# Finding the number of layers that gives SnSeS (P3m1) a chosen band gap

Which number of layers gives SnSeS (P3m1) a band gap of 1.59 eV, within 0.03 eV? We find out by calculation with HSE06@PBE in GPAW 26.7.0. The atomic positions and cells had already been relaxed with PBE+D3(BJ). Only the settings 1, 2, 3 and 4 layers are open to us.

The starting point is 2 layers. There the value is 1.45 eV.

This value is too low. One run does not show which way to go. So a second run is made at 3 layers, and it gives 1.26 eV.

Wrong direction. The run at 1 layer, on the opposite side, yields 1.59 eV.

This meets the target within the tolerance. The search took three runs.